# Searching crystals of space group I4/mmm for a given volume per atom

Among 13 crystals of space group I4/mmm we look for a crystal whose volume per atom is 10.8 Å³ to within 0.5 Å³. Each candidate is calculated separately with PBE, using VASP 6.6.1.

The mean atomic mass of each candidate is known beforehand. The values are:

| candidate | mean atomic mass (u) |
|---|---|
| Ag2BC2 | 50.1 |
| TiBe12 | 12.0 |
| Co3Ni2Si10 | 38.3 |
| LuPb2 | 196.5 |
| HfCr2CN2 | 53.8 |
| CaFe2P2 | 42.7 |
| Ta4Co4Si7 | 77.1 |
| YCo2Pb2 | 124.2 |
| YAg2 | 101.5 |
| Fe2Pd | 72.7 |
| Hf2W3N5 | 97.9 |
| Zr4Co4Si7 | 53.1 |
| Fe4CoPt3 | 108.4 |

Among crystals of space group I4/mmm, earlier results show a common trend: the higher the mean atomic mass, the larger the volume per atom, in most cases. This trend directs the search.

First, Fe4CoPt3 is calculated, with a volume per atom of 13.4 Å³. The result is above the target. The next candidate should have a lower mean atomic mass, and Ta4Co4Si7 (mean atomic mass 77.1 u) gives 13.1 Å³. A candidate with a lower mean atomic mass should bring the value down. The next one is HfCr2CN2, whose mean atomic mass is 53.8 u, and it gives 10.3 Å³. This matches the target of 10.8 Å³ within the tolerance. The crystal sought has been found.